Adjusting strain along [010] under uniaxial stress to reach a target extinction coefficient at 589 nm in SnS (Cmcm)

A series of TASK calculations in VASP was undertaken to establish the strain along [010] under uniaxial stress at which the extinction coefficient at 589 nm of SnS (Cmcm) lies within 0.020 of 0.710. Before the present calculations, r2SCAN+rVV10 had been used to relax the crystal structures. The runs are restricted to -1.6, -0.8, 0, +0.8 and +1.6 %, and no other settings are available.

The initial run was made at -0.8 % and produced 0.954.

As the value is too high and the direction of the dependence is not yet known, a second run followed at -1.6 %, with the result 0.966.

The last step went in the wrong direction, so the next run was made on the other side, at 0 %. It gave 0.857.

A linear estimate from the last two results places the target at about +2.16 %. The run was made at +1.6 %, the closest setting available, and yielded 0.580.

A straight line through the last two runs reaches the target at about +0.85 %. The nearest available setting is +0.8 %, which gave 0.706.

This value agrees with the target of 0.710 within the tolerance, and the search ends here.